# Search among crystals of space group Cmm2 that contain carbon for a target density of states near the Fermi level

Sought: one of 13 crystals of space group Cmm2 that contain carbon with a density of states near the Fermi level of 0.55 states/eV per atom, within 0.02 states/eV per atom. Candidates are calculated one at a time with PBE in VASP 6.6.1.

For all candidates the mean atomic mass is known and listed below.

| candidate | mean atomic mass (u) |
|---|---|
| Zr3TaGe2C2 | 78.0 |
| Hf3Ge2PbC2 | 114.0 |
| Zr3NbGe2C2 | 67.0 |
| Mo3Ge2PbC2 | 83.0 |
| Ta3Ge2PbC2 | 114.9 |
| Zr3Ge2PbC2 | 81.3 |
| Zr3HfGe2C2 | 77.7 |
| Si3Ge2SnC2 | 46.5 |
| Zn3Cd3Te2C2 | 81.3 |
| Si5GeC2 | 29.6 |
| ZrSi3Ge2C2 | 43.1 |
| NbSi3Ge2C2 | 43.3 |
| Si3Ge2PbC2 | 57.6 |

The choice is guided by earlier results for crystals of space group Cmm2 that contain carbon: a higher mean atomic mass usually comes with a higher density of states near the Fermi level.

The first candidate is NbSi3Ge2C2, with a density of states near the Fermi level of 0.42 states/eV per atom. The result lies below the target, so Si3Ge2PbC2 is tried next, as its mean atomic mass is higher (57.6 u). It gives 0.33 states/eV per atom. The result for Si3Ge2PbC2 moved away from the target, against the rule of thumb, so mean atomic mass is not all that counts. We are below the target, so I chose Mo3Ge2PbC2, which has a higher mean atomic mass (83.0 u). The calculation gives 0.68 states/eV per atom. The last two results, joined by a straight line, suggest a mean atomic mass of about 73.6 u. The nearest candidate still available is Zr3HfGe2C2 at 77.7 u. It gives 0.76 states/eV per atom. Contrary to the rule of thumb, the result for Zr3HfGe2C2 moved away from the target, which shows that mean atomic mass is not all that counts. Since the result was too high, we chose Zr3NbGe2C2, with a lower mean atomic mass of 67.0 u. It gave 0.56 states/eV per atom. This is within the tolerance, and the search stops at this crystal after five runs.